### Finding the biaxial strain in the (001) plane that gives Y2ZnRh (P4/mmm) a target strain normal to the plane

This page tracks a search for the biaxial strain in the (001) plane that brings the strain normal to the plane of Y2ZnRh (P4/mmm) to 3.3 % within 0.3 %, with each run done in SIESTA at the WC level. Runs are only possible at the following settings: -3, -1.5, +1.5 and +3 %.

Starting from -1.5 %, the result is 1.8 %. Our current value is too low. Physics points the way here: a crystal that is stretched in a plane usually gets thinner across it. Following that, we moved to -3 % and obtained 3.5 %. This lies within the tolerance of the target, so the search ends here, after two runs.